Calculations with mBJ in VASP 6.6.1 are used to find, among 12 crystals of four elements, one whose minimum direct gap equals 2.29 eV within 0.10 eV. One candidate is calculated at a time. All calculations start from structures previously relaxed with PBE. The mean atomic mass, known for all candidates, is given in the table below.

\begin{tabular}{lr}
\hline
candidate & mean atomic mass (u) \\
\hline
TaNbAg2O6 (R3) & 59 \\
Zr2HfSiO8 (I-4) & 43 \\
HfAl2SnO6 (P4/mmm) & 45 \\
Ge6Te3Se2S (C2/m) & 84 \\
CsInTeSe (Fmmm) & 114 \\
Ba3Ti2PbO9 (Amm2) & 57 \\
Sr2ScNbO6 (P4/mmm) & 41 \\
SrCaZr2O6 (Pmm2) & 41 \\
YAlGaN3 (Cm) & 38 \\
Sc2Al2InN5 (C2/m) & 33 \\
La3Si2N3O4 (Immm) & 48 \\
Sr2ZrTiO6 (P4/mmm) & 41 \\
\hline
\end{tabular}

Among crystals of four elements, a higher mean atomic mass has mostly gone with a smaller minimum direct gap in earlier results, and the search uses this as a guide.

The first candidate is Zr2HfSiO8, with a minimum direct gap of 5.16 eV.

The value is above the target. Next comes a crystal with a higher mean atomic mass: Ge6Te3Se2S, at 84 u. Its result is 0.50 eV.

A straight line through the last two results puts the target at a mean atomic mass of about 68 u. Of the remaining candidates, TaNbAg2O6 comes nearest (59 u) and gives 2.14 eV.

On a straight line through the last two points, the target corresponds to a mean atomic mass of approximately 57 u. The nearest remaining crystal, Ba3Ti2PbO9 (57 u), gives 2.35 eV.

As the result falls within the tolerance, this crystal is the one the search was for.